We seek a crystal with a formation energy of −0.315 eV/atom, within 0.030 eV/atom, among 13 crystals that contain molybdenum. Each candidate is calculated in turn with rev-vdW-DF2, using Quantum ESPRESSO 7.5.

The table below lists the candidates together with their mean atomic mass, which is already known.

```
candidate     structure  mean atomic mass (u)
WMo3TeSe3S4          Pm                  80.4
PtMoS4             P2/m                  69.9
TiMoCl4            P2/m                  47.6
MoSeS                Pm                  69.0
NbW2Mo3Se6S6      P-62m                  78.6
WMoSe4               Pm                  99.3
MoPI             P6_3mc                  84.6
W3MoTe4Se4           Pm                 122.8
W4Mo               R-3m                 166.3
ZrMoTe3Se            Pm                 108.2
ReMo3S8            Pmm2                  60.9
TiMo3Te8          P-6m2                 113.0
NbMoSe2S2         P-6m2                  68.5
```

Earlier work on crystals that contain molybdenum links the mean atomic mass to the formation energy. Where the mean atomic mass is higher, the formation energy is mostly higher as well. This guides the selection.

WMoSe4 is calculated first. The result is −0.643 eV/atom.

The value falls short of the target, so the search moves to a higher mean atomic mass. The next candidate, W3MoTe4Se4, has 122.8 u. It yields −0.314 eV/atom.

This crystal meets the target of −0.315 eV/atom within the tolerance. Two runs were needed in total.